### Target band gap in crystals that contain tin

Among 12 crystals that contain tin, one with a band gap of 2.597 eV, within 0.200 eV, is sought. The band gap is obtained with HSE06@PBE in GPAW, one candidate per run. Geometries come from a prior relaxation with LDA. Each candidate's mean atomic mass is known beforehand and is given in the table below.

```json
[
  {"candidate": "Ca2ZrSnO6", "structure": "P4/mmm", "mean atomic mass (u)": 38.6},
  {"candidate": "Sr2ZrSnO6", "structure": "P4/mmm", "mean atomic mass (u)": 48.1},
  {"candidate": "Hf2AgIrSn2", "structure": "R3m", "mean atomic mass (u)": 149.1},
  {"candidate": "GeSnTe2", "structure": "Cm", "mean atomic mass (u)": 111.6},
  {"candidate": "SiSnPbO6", "structure": "P2", "mean atomic mass (u)": 50.0},
  {"candidate": "GeSnN2", "structure": "Ima2", "mean atomic mass (u)": 54.8},
  {"candidate": "LiLaSn2O6", "structure": "Pmm2", "mean atomic mass (u)": 47.9},
  {"candidate": "ZrSnO3", "structure": "cubic perovskite", "mean atomic mass (u)": 51.6},
  {"candidate": "Ge2SnTe2Se", "structure": "P3m1", "mean atomic mass (u)": 99.7},
  {"candidate": "Mg2ZrSnO6", "structure": "P4/mmm", "mean atomic mass (u)": 35.5},
  {"candidate": "K2SnCl6", "structure": "Fm-3m", "mean atomic mass (u)": 45.5},
  {"candidate": "SnO2", "structure": "I4_1/amd", "mean atomic mass (u)": 50.2}
]
```

The candidates are crystals that contain tin. For such crystals that contain tin, earlier results link a higher mean atomic mass with a smaller band gap in most cases. The choice relies on this link.

For the first candidate, Ge2SnTe2Se, the band gap comes out as 0.442 eV.

The result is too low, so the next candidate has a lower mean atomic mass: GeSnN2, at 54.8 u. It gives 1.088 eV.

The value falls short of the target, so the search moves to a lower mean atomic mass. Mg2ZrSnO6, at 35.5 u, gives 2.475 eV.

The value falls inside the tolerance. This is the crystal the search was for.